### Tuning the volume per atom of Al4SbAs2P (Pm) by varying the biaxial strain in the (001) plane

The task is to find the biaxial strain in the (001) plane that gives Al4SbAs2P (Pm) a volume per atom of 23.493 Å³ within 0.070 Å³. Each run is a PBE calculation in GPAW 26.7.0. The set of possible settings is fixed: -3, -2, -1 and 0 %.

I started at -1 %, which gives 24.039 Å³. So far the value is too high. The next setting follows from the fact that stretching a crystal usually gives it more volume, which points to -3 %. Its result is 23.324 Å³. The results at -3 % and -1 % fall on either side of the target, so -2 % was chosen between them. It gives 23.680 Å³. No available setting hits 23.493 Å³ within the tolerance. The target falls between -3 % and -2 %, and of these -3 % comes closest with 23.324 Å³. Linear interpolation between them puts the target at roughly -2.5 %.

The table below lists every run from the steps above in chronological order.

| strain (%) | volume per atom (Å³) |
|---|---|
| -1 | 24.039 |
| -3 | 23.324 |
| -2 | 23.680 |